Among 12 crystals of space group P4/mmm, one with a maximum zone-centre phonon frequency without LO shift of 690.8 cm⁻¹, within 30.0 cm⁻¹, is sought. Candidates are calculated one at a time with SevenNet-0 in SevenNet 0.13.0. The table lists the known mean atomic mass of every candidate.

```
candidate	mean atomic mass (u)
CaNb2PbO6	53
CrNi2Mo	66
K2TlAuI6	124
Sr2NbSbO6	49
Ca2LuTaO6	53
Ba2GaAuO4	76
SrCa	64
Lu2VCrO6	55
TiSiPb2O6	59
TiNbCo6	62
FeNi	57
CaCuSe2	65
```

For crystals of space group P4/mmm, earlier results link a higher mean atomic mass to lower values of maximum zone-centre phonon frequency without LO shift in most cases, which guides the choice of candidate.

First comes K2TlAuI6, which gives 159.9 cm⁻¹. That is too low, so a crystal with a lower mean atomic mass comes next: Ba2GaAuO4, with 76 u. It gives 358.4 cm⁻¹. The value is too low, so CaNb2PbO6 is tried next for its lower mean atomic mass of 53 u. It gives 674.7 cm⁻¹. This is the crystal that was looked for, and the search ends.